# Films that contain oxygen screened by electron affinity

This experiment searches 9 films that contain oxygen for an electron affinity of 4.50 eV, with a tolerance of 0.10 eV. The electron affinity of each candidate is obtained separately with PBEsol in VASP. The mean nearest-neighbour distance of each candidate is known from earlier calculations and is listed below.

```json
[
  {"candidate": "Al4GeO8(001)", "crystal structure": "C2/m", "film": "22.7 Å", "mean nearest-neighbour distance (Å)": 1.7937},
  {"candidate": "Ti2N2O(010)", "crystal structure": "Cmc2_1", "film": "9.0 Å", "mean nearest-neighbour distance (Å)": 1.8118},
  {"candidate": "SiO2(001)", "crystal structure": "C2/c", "film": "3.4 Å", "mean nearest-neighbour distance (Å)": 1.6769},
  {"candidate": "MgZnO2(001)", "crystal structure": "I4_1/amd", "film": "8.5 Å", "mean nearest-neighbour distance (Å)": 2.1027},
  {"candidate": "Ag2SO4(010)", "crystal structure": "Fddd", "film": "5.7 Å", "mean nearest-neighbour distance (Å)": 1.7141},
  {"candidate": "BaSrO2(11-20)", "crystal structure": "P-6m2", "film": "9.1 Å", "mean nearest-neighbour distance (Å)": 2.4687},
  {"candidate": "GeO2(001)", "crystal structure": "P4_12_12", "film": "10.8 Å", "mean nearest-neighbour distance (Å)": 1.7267},
  {"candidate": "Gd2O3(0001)", "crystal structure": "P-3m1", "film": "11.7 Å", "mean nearest-neighbour distance (Å)": 2.2999},
  {"candidate": "BaSrZr2O6(100)", "crystal structure": "I-42m", "film": "11.6 Å", "mean nearest-neighbour distance (Å)": 2.1383}
]
```

Earlier results for films that contain oxygen show that those with a larger mean nearest-neighbour distance mostly have a smaller electron affinity. This guides the choice of candidates.

Candidate 1: Ag2SO4(010). Result: 4.88 eV.

Too high. Moving to a larger mean nearest-neighbour distance, the search takes Al4GeO8(001), whose mean nearest-neighbour distance is 1.7937 Å, and obtains 4.55 eV.

The crystal sought has thus been found, and the search is complete.